For Al3Ga2SbAs4 (R3m), the biaxial strain in the (10-10) plane giving a density of 4.20 g/cm³ (within 0.01 g/cm³) is determined by a series of PET-OMat-S runs in UPET 0.3.1. Calculations are available for 0, +1.2, +2.4 and +3.6 % only.

At 0 %, the first run yields 4.27 g/cm³.

It is known that stretching a crystal usually lowers its density. As the current value is too high, +1.2 % is run next and gives 4.20 g/cm³.

The target is thus met within the tolerance after two runs.